The question is this. At what strain along [11-20] under uniaxial stress does the density of WMoS4 (P-6m2) reach 6.558 g/cm³, within 0.008 g/cm³? We answer it with PBE+D3(BJ) calculations in GPAW. The available settings are -2, -1, 0, +1 and +2 %. No others can be run.

At 0 %, the starting point, the value is 6.516 g/cm³. The current value is too low. It is known that stretching a crystal usually lowers its density. This points towards -2 %, which gives 6.604 g/cm³.

A linear estimate from the last two points puts the target near -1.0 %. We run at -1 %, the closest setting on offer, and get 6.559 g/cm³. This meets the target of 6.558 g/cm³. We stop here.